## Search over biaxial strain in its plane for a target band gap of GaIn3Se3S (single layer)

For GaIn3Se3S (single layer), the biaxial strain in its plane is sought at which the band gap equals 2.099 eV to within 0.030 eV. The runs were made in VASP 6.6.1 with HSE06. Relaxation of the crystal structures was carried out earlier with r2SCAN. Calculations can be carried out only at the following settings: -1.5, -0.75, 0, +0.75 and +1.5 %.

A first run was made at 0 %, giving 2.287 eV. A second run at +0.75 % was needed, because the value was too high and one run alone gives no direction. It yielded 2.157 eV. The direction of the last step was correct, but it did not go far enough. At +1.5 %, further on, 2.028 eV was obtained. No available setting meets the tolerance. The results for the neighbouring settings +0.75 % and +1.5 % enclose the target of 2.099 eV, and the closer of the two is obtained with +0.75 %, at 2.157 eV. Linear interpolation between them places the target at about +1.09 %.